Which of 11 point defects in crystals that contain sulfur has a change in volume per atom of 1.01 %, within 0.10 %? Candidates are calculated one by one, using PBE+D3(BJ) in VASP. Earlier calculations give the following values of distance to the site's neighbours for the candidates.

| candidate | crystal structure | defect | mean distance to neighbours (Å) |
|---|---|---|---|
| HfSnS4 | P3m1 | Se-doped, cell of 24 atoms | 2.68 |
| TiSnSeS3 | P3m1 | Ta-doped, cell of 24 atoms | 2.53 |
| MoS2 | P6_3/mmc | Nb-doped, +1.5% biaxial strain in the (0001) plane, cell of 24 atoms | 2.43 |
| Ga3InS4 | P3m1 | Si-doped, cell of 32 atoms | 2.27 |
| Ga3InSe3S | P3m1 | 8.33% Hg | 2.63 |
| GeSnSe3S | P3m1 | Bi-doped, −1.6% biaxial strain in the (0001) plane, cell of 24 atoms | 2.73 |
| HfSnSe3S | P3m1 | Br-doped, cell of 24 atoms | 2.88 |
| NbWSe2S2 | P3m1 | 12.5% Cl | 2.54 |
| Mo2Te2SeS | P3m1 | 12.5% Sb | 2.77 |
| TiSeS | P-6m2 | Sb-doped, cell of 24 atoms | 2.57 |
| WMo3Se2S6 | Cm | Ta-doped, cell of 24 atoms | 2.47 |

For point defects in crystals that contain sulfur, previous results indicate that the change in volume per atom is mostly larger where the distance to the site's neighbours is larger. The choice of the next candidate follows this trend. The first candidate is Ta-doped WMo3Se2S6, with a change in volume per atom of 0.51 %. The value falls short of the target. We therefore moved to Ta-doped TiSnSeS3, whose distance to the site's neighbours is larger at 2.53 Å, and obtained 0.19 %. Contrary to the rule of thumb, Ta-doped TiSnSeS3 took the value further from the target, which shows that more than the distance to the site's neighbours is involved. Next comes Ga3InSe3S with 8.33% Hg, chosen for its larger distance to the site's neighbours of 2.63 Å because the last result was too low, and it yields 0.39 %. Next comes Se-doped HfSnS4, chosen for its larger distance to the site's neighbours of 2.68 Å because the last result was too low, and it yields 1.01 %. This crystal meets the requirement, and no further candidates need checking.